### Finding the strain along [001] under uniaxial stress at which Sc4GaIn2N7 (I4mm) reaches a set mean nearest-neighbour distance

I want the strain along [001] under uniaxial stress that brings the mean nearest-neighbour distance of Sc4GaIn2N7 (I4mm) to 2.2105 Å, within 0.0010 Å, and I find it through r2SCAN calculations in VASP. In this workflow I am limited to the settings 0, +0.8, +1.6 and +2.4 %.

The first run, at 0 %, gives 2.1912 Å.

The value so far is too low. Since stretching a crystal usually moves its atoms apart, I moved to +0.8 %, which gave 2.2013 Å.

From the last two runs, a linear estimate gives roughly +1.53 %. I use +1.6 %, as close as the settings allow, and get 2.2106 Å.

So the answer is +1.6 %, with 2.2106 Å, found in three runs.